## Lattice parameter a of TiTaN2 (P4/mmm) as a function of share of N replaced by P

At which share of N replaced by P does the lattice parameter a of TiTaN2 (P4/mmm) reach 3.025 Å, within 0.020 Å? Calculations with LDA in Quantum ESPRESSO 7.5 are used to find out. For this, the options are 0, 25, 50, 75 and 100 %, with nothing outside that list.

The search opens with a run at 50 %. The result is 3.326 Å. The value is too high so far. One run is not enough to tell which direction helps, so we try 0 % next, which gives 3.024 Å. This is close enough to 3.025 Å, and the search ends. An interpolation between the runs puts the exact value of 3.025 Å at about 0.2 %.